Target: a formation energy of -2.9729 eV/atom, within 0.1000 eV/atom. Candidates: 16 crystals that contain zirconium. Method: PBE in VASP 6.6.1, one candidate per run.

Values of volume per atom for each candidate, from earlier calculations, are listed below.

\begin{tabular}{lrr}
\hline
candidate & structure & volume per atom (Å³) \\
\hline
ZrSiO4 & P-42\_1m & 10.4 \\
Zr2TiMoSi8 & P2 & 15.2 \\
ZrHf3CN3 & Amm2 & 12.0 \\
Sr2ZrTiO6 & P4/mmm & 13.4 \\
NaNdZr2O6 & Fm-3m & 14.2 \\
ZrGe3O8 & Pm & 15.1 \\
ZrAl2Sn & Pmm2 & 20.2 \\
CaZrAl2O6 & R32 & 10.1 \\
ZrHfCo4Si2Ge2 & Amm2 & 14.1 \\
ZrCS & C2/m & 15.2 \\
Lu3ZrS4 & Pm-3m & 19.2 \\
Zr2HfCN2 & Immm & 12.3 \\
ZrHfIn2Si2 & P-3m1 & 19.5 \\
ZrSi3GeSnN8 & Pm & 12.8 \\
Zr2HfCrN4 & R3m & 11.2 \\
ZrCrGe2 & Immm & 16.1 \\
\hline
\end{tabular}

Among crystals that contain zirconium, a larger volume per atom has mostly been found together with a higher formation energy in earlier results. This trend is used to select candidates.

1. The first candidate is ZrSi3GeSnN8. Its formation energy comes out as -0.5485 eV/atom.
2. Since the value is above the target, CaZrAl2O6 is chosen next for its smaller volume per atom of 10.1 Å³. It yields -3.0617 eV/atom.

The result matches the target, which identifies this crystal as the one sought and ends the search.